At which strain along [010] under uniaxial stress does the density of ZnAlInO4 (Imma) come to 5.846 g/cm³, within 0.006 g/cm³? This is determined here by calculations with PBEsol, carried out in the unnamed code. Runs can be performed at -4.5, -3, -1.5 and 0 %, and at no settings in between.

The first run, at 0 %, gives 5.810 g/cm³. At this point the result is too low. It is known that stretching a crystal usually lowers its density. This points the search toward −1.5 %, where the value is 5.847 g/cm³. The value is close enough to the target, and the search ends after two runs.